Among 14 crystals of space group P1, one is sought whose formation energy equals -0.986 eV/atom within 0.080 eV/atom. The candidates are calculated one after the other with PBEsol in GPAW.

The values of mean nearest-neighbour distance from earlier calculations are collected in the following table.

| candidate | mean nearest-neighbour distance (Å) |
|---|---|
| ZnCu2GeTeSe3 | 2.4136 |
| ZnCu2SnSe2S2 | 2.3324 |
| AlGa3Te2Se2S2 | 2.3890 |
| Ta4Nb2CN2 | 2.1506 |
| Ru3OsGeSn3 | 2.5596 |
| Zn4Si2GeSnN8 | 1.8577 |
| Si4Ge6SnPb | 2.4322 |
| Si3SnSe4S4 | 2.2146 |
| TaV3O10 | 1.7427 |
| SiSeS | 2.1961 |
| Li4Mg2Sn2SeS7 | 2.4181 |
| Zn3CdSi2Ge2O12 | 1.8671 |
| GeSnBi2Te5 | 2.9371 |
| Si20Ge2SnPb | 2.3794 |

The choice is guided by earlier results for crystals of space group P1: where the mean nearest-neighbour distance is larger, the formation energy is mostly higher as well.

1. The search begins with Si4Ge6SnPb. Its formation energy is calculated to be 0.098 eV/atom.
2. Since the value is too high, a candidate with a smaller mean nearest-neighbour distance is chosen, namely Zn3CdSi2Ge2O12 (1.8671 Å). The calculation gives -1.793 eV/atom.
3. The last two results suggest, by a linear estimate, a mean nearest-neighbour distance of about 2.1083 Å. Ta4Nb2CN2 is closest among those left, at 2.1506 Å. It yields -0.943 eV/atom.

This crystal is therefore the one sought, and the search ends.